# Search among crystals of three elements for a given longitudinal speed of sound

The 10 crystals of three elements considered here are calculated one at a time with SevenNet-0 in SevenNet, until one gives a longitudinal speed of sound of 5.53 km/s within 0.08 km/s.

For all candidates the mean atomic mass is available in advance:

| candidate | structure | mean atomic mass (u) |
|---|---|---|
| Ru2SiGe | P2_1 | 76 |
| HfTiIr6 | Fm-3m | 172 |
| Ni2CuS4 | spinel | 44 |
| YNbPt2 | Amm2 | 143 |
| CoRuSi2 | P2_1 | 54 |
| ZnIn2O4 | spinel | 51 |
| Fe2CoNi | R-3m | 57 |
| AlIn5Sb6 | Cm | 111 |
| Ta5RuW4 | P4/mmm | 174 |
| HfTiSi4 | P2/c | 56 |

Within crystals of three elements, earlier work shows that a lower longitudinal speed of sound is mostly found together with a higher mean atomic mass, and candidates are chosen accordingly.

The first candidate is AlIn5Sb6, with a longitudinal speed of sound of 3.29 km/s. With the result below the target, ZnIn2O4 follows, having a mean atomic mass of 51 u, which is lower. Its result is 5.57 km/s. The crystal sought is ZnIn2O4: its value of 5.57 km/s meets the target of 5.53 km/s, reached after two runs.